This part of the report searches 9 crystals that contain sulfur for one with a volume per atom of 23.019 Å³, within 0.300 Å³, and the volume per atom of each candidate is calculated in turn with LDA in CP2K 2026.2. The following table gives the mean atomic mass of each candidate, which was known before the search.

```
candidate     structure  mean atomic mass (u)
Zn2Cd2SeS3         P3m1                  66.3
CuS         zinc blende                  47.8
ZrSnS2             R-3m                  68.5
TiZnPbS4            R3m                  64.1
GeSn3Se6S2        P-3m1                  80.6
AlSiS              R-3m                  29.0
CuS2               R-3m                  42.6
Cd5Te4S            Imm2                 110.5
FeS2               Pa-3                  40.0
```

Since earlier results for crystals that contain sulfur show that a higher mean atomic mass generally comes with a larger volume per atom, this was used as a guide in the search.

1. Starting with AlSiS, the volume per atom comes out as 20.568 Å³.
2. The result is too low, which points to a higher mean atomic mass. The next candidate is therefore FeS2, with a mean atomic mass of 40.0 u, and it gives 12.379 Å³.
3. This does not fit the rule of thumb, since the result for FeS2 is further from the target, which means that more than the mean atomic mass is involved, and the search continues. Because the last result is too low, GeSn3Se6S2 was taken next, as its mean atomic mass of 80.6 u is higher, and the calculation gives 23.030 Å³.

That is within the tolerance, which identifies this crystal as the one being searched for.